### Finding a target ionisation energy among films that contain fluorine

The target is an ionisation energy of 7.46 eV, with a tolerance of 0.20 eV. The candidates are 12 films that contain fluorine. The ionisation energy comes from HSE06@PBE calculations in GPAW 26.7.0, one crystal at a time. The crystal structures had been relaxed with PBE before these calculations. Earlier calculations give the band gap of each candidate. They are listed below.

| candidate | crystal structure | film | band gap (eV) |
|---|---|---|---|
| RbKGeF6(11-20) | P3m1 | 11.7 Å | 7.60 |
| Al4N3F3(100) | C2 | 4.1 Å | 1.60 |
| NaInF4(11-20) | R-3m | 5.8 Å | 6.66 |
| MgZnF4(100) | Cmmm | 6.7 Å | 6.65 |
| SrAgSeF(100) | P4/nmm | 6.3 Å | 1.43 |
| KCaCO3F(11-20) | P-6m2 | 7.7 Å | 5.49 |
| RbF(001) | rock salt | 17.2 Å | 6.77 |
| BaSrF4(100) | Pmn2_1 | 6.0 Å | 7.85 |
| LiHF2(11-20) | R-3m | 4.6 Å | 9.26 |
| BaGeF6(11-20) | R-3m | 7.5 Å | 8.08 |
| Cs4RbF5(010) | C2/m | 4.3 Å | 6.25 |
| KAlF4(100) | I-4m2 | 18.3 Å | 8.28 |

Among films that contain fluorine, those with a larger band gap mostly have a higher ionisation energy. The search uses this as a guide.

RbKGeF6(11-20) is calculated first. It gives 9.71 eV. Too high. KCaCO3F(11-20) is chosen next for its smaller band gap of 5.49 eV. The result is 7.08 eV. A linear estimate from the last two results gives a band gap of about 5.79 eV. The closest remaining candidate is Cs4RbF5(010), at 6.25 eV. The result is 7.02 eV. Cs4RbF5(010) did not behave as the rule of thumb expects. Its result went further from the target. So the band gap alone does not decide. Since the value fell short of the target, the next candidate had a larger band gap. This was RbF(001) (6.77 eV), which gave 7.44 eV. The crystal meets the target. No further candidates are needed.